Which of 12 crystals that contain aluminium has a formation energy of -0.85 eV/atom, within 0.08 eV/atom? The formation energy is calculated with PBE in Quantum ESPRESSO, one candidate at a time.

We start from earlier calculations of the volume per atom. The table gives it for every candidate.

\begin{tabular}{lr}
\hline
candidate & volume per atom (Å³) \\
\hline
Al2CuIrRu2 (P4/mmm) & 13.424 \\
AlSbAsP (R3m) & 26.968 \\
Zr2HfAl3Ni3 (Amm2) & 15.961 \\
YSc2AlO6 (R3) & 11.479 \\
La2AlPtSi2 (Imm2) & 22.756 \\
AlGa4P4N (Cm) & 18.760 \\
Ti3AlN4 (Pm-3m) & 9.397 \\
LaAlInAu3 (P2/m) & 21.617 \\
YZn4Al8 (I4/mmm) & 17.096 \\
Al3In2CuO8 (Cm) & 11.388 \\
Ti2Al3PtRu4 (R3m) & 14.109 \\
AlAg (R-3m) & 16.961 \\
\hline
\end{tabular}

Earlier results for crystals that contain aluminium show that a larger volume per atom mostly goes with a higher formation energy. This guides the choice among these candidates.

The search begins with AlGa4P4N. The result is -0.38 eV/atom.

Too high. Next comes Zr2HfAl3Ni3, whose volume per atom is smaller at 15.961 Å³. Its result is -0.65 eV/atom.

By a linear estimate, the target corresponds to a volume per atom of about 13.888 Å³. Among those left, Ti2Al3PtRu4 (14.109 Å³) is closest. The calculation gives -0.84 eV/atom.

The result matches the target within the tolerance. The search ends with this crystal after three runs.